### Searching crystals that contain gallium for a target formation energy

The search covers 12 crystals that contain gallium and looks for a formation energy of -2.195 eV/atom ± 0.060 eV/atom. Each candidate gets its own PBEsol calculation in Quantum ESPRESSO.

The mean nearest-neighbour distance of each candidate is known from earlier calculations and appears below.

| candidate | mean nearest-neighbour distance (Å) |
|---|---|
| ScGaN2 (Pmmn) | 2.1297 |
| Ga2AsN (P3m1) | 2.0913 |
| AlGaPN (Cm) | 2.0538 |
| GaB2Sb3 (Imm2) | 2.3251 |
| ZnGa2Se4 (Ama2) | 2.4049 |
| GaPO4 (P3_121) | 1.5908 |
| AlGa7As5P3 (Pm) | 2.3927 |
| AlGaB2N4 (Cm) | 1.6658 |
| Ga2InAs2P (P3m1) | 2.4383 |
| Al2Ga3InP6 (P3m1) | 2.3689 |
| Ga2Se2S (Cm) | 2.3489 |
| ScGa2Cu3O6 (C2/m) | 1.8823 |

In crystals that contain gallium, a larger mean nearest-neighbour distance usually comes with a higher formation energy, according to earlier results. The search relies on this.

The first candidate is ZnGa2Se4, with a formation energy of -0.598 eV/atom. The value is too high. Next comes GaPO4, with a smaller mean nearest-neighbour distance of 1.5908 Å, and it gives -2.187 eV/atom. The value falls within the tolerance, which makes this the crystal the search looks for.